## Searching crystals that contain germanium for a given density of states near the Fermi level

Among 15 crystals that contain germanium, I looked for one with a density of states near the Fermi level of 0.20 states/eV per atom to within 0.01 states/eV per atom, running WC in Elk on one candidate after the other. The crystal structures were relaxed with PBE beforehand, and these calculations use those geometries. For each candidate the mean atomic mass is already available, as listed here.

<table>
<tr><th>candidate</th><th>structure</th><th>mean atomic mass (u)</th></tr>
<tr><td>TiGe2</td><td>Fddd</td><td>64.38</td></tr>
<tr><td>CdGeN2</td><td>P3m1</td><td>53.26</td></tr>
<tr><td>Li2AuGe</td><td>F-43m</td><td>70.87</td></tr>
<tr><td>TiGe</td><td>P6_3/mmc</td><td>60.25</td></tr>
<tr><td>PtGe</td><td>zinc blende</td><td>133.86</td></tr>
<tr><td>GeSn</td><td>Fmmm</td><td>95.67</td></tr>
<tr><td>TaGe</td><td>P6_3/mmc</td><td>126.79</td></tr>
<tr><td>Si3Ge2SnC2</td><td>P3m1</td><td>46.53</td></tr>
<tr><td>Ta4GeC3</td><td>P-43m</td><td>104.06</td></tr>
<tr><td>LuGaGe</td><td>P-6m2</td><td>105.77</td></tr>
<tr><td>Li2CuGe</td><td>F-43m</td><td>37.51</td></tr>
<tr><td>YAl2Ge2</td><td>P-3m1</td><td>57.63</td></tr>
<tr><td>Ta2SiGe</td><td>Pmmm</td><td>115.65</td></tr>
<tr><td>YCd2Ge2</td><td>P-3m1</td><td>91.80</td></tr>
<tr><td>Si2GeC</td><td>P-4m2</td><td>35.20</td></tr>
</table>

In earlier results for crystals that contain germanium, the mean atomic mass and the density of states near the Fermi level mostly rise together. A higher mean atomic mass therefore points to a higher density of states near the Fermi level, and that guides the choice.

Starting with Li2AuGe, the calculated density of states near the Fermi level is 0.27 states/eV per atom. The last result lies above the target. Going to a lower mean atomic mass, the choice is YAl2Ge2 with 57.63 u, giving 0.31 states/eV per atom. The result for YAl2Ge2 moved away from the target, against the rule of thumb, so the mean atomic mass is not all that matters here. The search goes on. To bring the value down, the next candidate has a lower mean atomic mass: Li2CuGe (37.51 u). The result is 0.27 states/eV per atom. The result is above the target, so I moved to a crystal with a lower mean atomic mass, namely Si2GeC at 35.20 u. It gives 0.20 states/eV per atom. This is close enough to 0.20 states/eV per atom, and the search ends here after four runs.